# How to search crystals of four elements for a target minimum direct gap

Which of these 10 crystals of four elements has a minimum direct gap of 1.23 eV, to within 0.10 eV? To find out, we calculate the minimum direct gap for one candidate at a time, using rev-vdW-DF2 in VASP 6.6.1. Before we begin, it helps to look at the volume per atom of each candidate. The values come from earlier calculations and are shown below.

| candidate | structure | volume per atom (Å³) |
|---|---|---|
| NaScH2F2 | R3m | 11.79 |
| SnPbTeSe | R3m | 30.79 |
| ScGe2SbS5 | P3m1 | 21.36 |
| SiSnS2F2 | Pmn2_1 | 20.48 |
| BaGeI2F2 | R-3m | 28.10 |
| ZrSnSe3S | P3m1 | 25.14 |
| GeSnBi4S8 | C2/m | 25.04 |
| InPb2PO6 | Pmm2 | 13.71 |
| WMoTe2S2 | P3m1 | 21.18 |
| Li2MgZnF6 | P4/mmm | 12.28 |

Earlier calculations on crystals of four elements show a trend that guides our choice: crystals of this kind with a larger volume per atom mostly have a smaller minimum direct gap.

Our first choice is SiSnS2F2, and the calculation gives 1.74 eV.

The result is above the target. Moving to a larger volume per atom leads to ScGe2SbS5, whose volume per atom is 21.36 Å³. The calculation gives 0.84 eV.

Too low. So the next pick has a smaller volume per atom. WMoTe2S2, with 21.18 Å³, gives 1.26 eV.

That is within the tolerance, which means we have found the crystal we wanted.